**Finding the biaxial strain in the (001) plane that gives ZrHf3Ti2N6 (Pm) a set density**

At which biaxial strain in the (001) plane would the density of ZrHf3Ti2N6 (Pm) come to 10.505 g/cm³, within 0.020 g/cm³? We answered this with PET-OMAD-S runs in UPET. Only the settings -1.5, -0.75, 0, +0.75 and +1.5 % were accessible to the calculations.

The search began at 0 %, with a result of 10.343 g/cm³. The value was too low. Since stretching a crystal usually lowers its density, the next run used −1.5 %, which gave 10.509 g/cm³. That result lay close enough to the target of 10.505 g/cm³, so no further runs were made.